Calculations with r2SCAN, performed in the unnamed code, were used to establish at which biaxial strain in the (001) plane the basal-plane phonon-limited resistivity at 300 K of Ir (fcc) came to 6.18 μΩ cm within a tolerance of 0.09 μΩ cm. Only the settings -3, -1.5, +1.5 and +3 % were accessible to the calculations.

The search began at -3 %, where the result was 4.28 μΩ cm.
Because the opening run sat at an extreme of the range and its result fell short of the target, the search continued from the one side left open. Setting -1.5 % was tried next and yielded 4.38 μΩ cm.
Since the last step had not gone far enough, the next run was made beyond it, at +1.5 %, yielding 5.26 μΩ cm.
A linear estimate from the last two runs placed the target near +4.6 %. The run was made at the closest available setting, +3 %, and gave 6.17 μΩ cm.
As this was within the tolerance, the search stopped at that point.

All runs from the preceding account are collected in the table below, in chronological order.

| strain (%) | basal-plane phonon-limited resistivity at 300 K (μΩ cm) |
|---|---|
| -3 | 4.28 |
| -1.5 | 4.38 |
| 1.5 | 5.26 |
| 3 | 6.17 |